I wanted to find the biaxial strain in the (001) plane at which the volume per atom of BaAl4PbTe8 (P422) reaches 35.82 Å³, within 0.20 Å³, using PBE calculations in GPAW. The available settings are limited to -3, -1.5, 0, +1.5 and +3 %, and I have no runs at any other value.

The first run, at 0 %, gave 34.52 Å³.

At this point the result is too low. I know that stretching a crystal usually gives it more volume, so the next setting to try is +1.5 %. It gave 35.36 Å³.

The linear estimate from the two latest runs is +2.3 %. Taking the nearest setting, +3 %, I obtained 36.19 Å³.

This search stops without a setting that meets the tolerance. The target of 35.82 Å³ falls between the results of the adjacent settings +1.5 % and +3 %, and neither is close enough. The best available is +3 %, which gave 36.19 Å³. A linear estimate between them places the target at about +2.3 %.

The table below lists all runs described above in the order in which I made them.

\begin{tabular}{lr}
\hline
strain (\%) & volume per atom (Å³) \\
\hline
0 & 34.52 \\
1.5 & 35.36 \\
3 & 36.19 \\
\hline
\end{tabular}